For AlN (wurtzite), find the biaxial strain in the (10-10) plane that gives a volume per atom of 10.241 Å³, to within 0.030 Å³. You compute each setting with PET-OMat-S+D3(BJ) in UPET. You can run the calculation only at -3.6, -2.4, -1.2 and 0 %.

You start at -3.6 % and obtain 9.901 Å³.
So far the result is too low. We know that stretching a crystal usually gives it more volume. This tells us which side to search, and the next run uses -1.2 %, which gives 10.229 Å³.
The value is within the tolerance, and the search ends after two runs.